Runs with PBE in CP2K are used to determine the pressure at which TaNbC2 (P-6m2) has a maximum zone-centre phonon frequency without LO shift of 690 cm⁻¹, within 3 cm⁻¹. Runs can be carried out at 0, 5, 10 and 20 GPa, and nowhere in between.

At 0 GPa, the first calculation gives 680 cm⁻¹. With the first result too low at an end of the range, only one side of the settings was left to try. Setting 10 GPa came next and yielded 711 cm⁻¹. On a linear estimate from the two latest runs, the target lies near 3.2 GPa. The nearest setting is 5 GPa, giving 696 cm⁻¹. No setting meets the tolerance. The target of 690 cm⁻¹ lies between the results for the neighbouring settings 0 GPa and 5 GPa, but neither is close enough. The nearer is 5 GPa, with 696 cm⁻¹, and a straight line between the two results reaches the target at about 3.1 GPa.